For SrTiO3 (P4mm), we look for the biaxial strain in the (001) plane that gives a density of 5.199 g/cm³, to within 0.007 g/cm³. Each run is a PBEsol calculation in Quantum ESPRESSO 7.5. The choice is restricted to -0.8, 0, +0.8 and +1.6 %, since these are the only settings at which a run can be made.

Our first calculation is made at 0 %. It gives 5.158 g/cm³. So far the value is too low. Physics gives a clear hint here: stretching a crystal usually lowers its density. Following that hint, we move to -0.8 % and obtain 5.198 g/cm³. This result lies within the tolerance, which completes the search.